The question here is which strain along [110] under uniaxial stress brings the bulk modulus of GaAlN2 (P4/mmm) to 252.3 GPa, within 0.7 GPa. We answer it with PBEsol calculations in Quantum ESPRESSO. Runs are possible at -1.5, -0.75, 0, +0.75 and +1.5 %, and at no other settings.

We start at -1.5 % and get 254.6 GPa.

The opening run sat at one end of the range of settings, and its value was too high. With only one direction left to explore, we move to -0.75 %, which produces 252.0 GPa.

That is within the tolerance, so the search ends here after two runs.